The goal is a lattice parameter c of 12.878 Å, within 0.020 Å, for SrHfTi2O6 (R32), and the setting we vary is the pressure. All runs use PBE in the unnamed plane-wave code. Because runs can only be done at 0, 1.5, 3 and 6 GPa, the question has to be settled at one of these settings.

At 0 GPa, the first calculation yields 13.220 Å. Our current value is too high. Physics points the way here: pressure usually shortens the lattice parameters. Following that, we moved to 3 GPa and obtained 13.049 Å. Drawing a straight line through the last two results puts the target near 6.0 GPa, so we run at 6 GPa, the closest setting available, and get 12.891 Å. This lies within the tolerance of the target, so the search ends here, after three runs.